The target is a shear modulus of 31 GPa, within 2 GPa. The candidates are 11 crystals of space group P-3m1 that contain oxygen. They are calculated one after the other with MACE-MPA-0 in MACE 0.3.16. We start from earlier calculations of the formation energy. The table gives it for every candidate.

```
candidate   formation energy (eV/atom)
Sr3TiNb2O9                       −3.05
SrZrAl2O6                        −3.05
GaAg2BiO4                        −1.01
Ba3ZrPb2O9                       −2.36
ZnCu2SnO4                        −1.01
Ba3Hf2SnO9                       −3.14
CdCu2GeO4                        −0.91
LaLuAl2O6                        −3.33
YGaCu2O4                         −1.87
Ba3ZrRu2O9                       −2.39
LaSc2BiO6                        −3.05
```

Earlier work on crystals of space group P-3m1 that contain oxygen links formation energy to shear modulus. A higher formation energy mostly comes with a lower shear modulus. The choice of candidates follows this. GaAg2BiO4 is calculated first and gives 23 GPa. The value falls short. A lower formation energy should help, so YGaCu2O4 (−1.87 eV/atom) is next. It gives 30 GPa. This crystal is the one we were looking for. The search ends after two runs.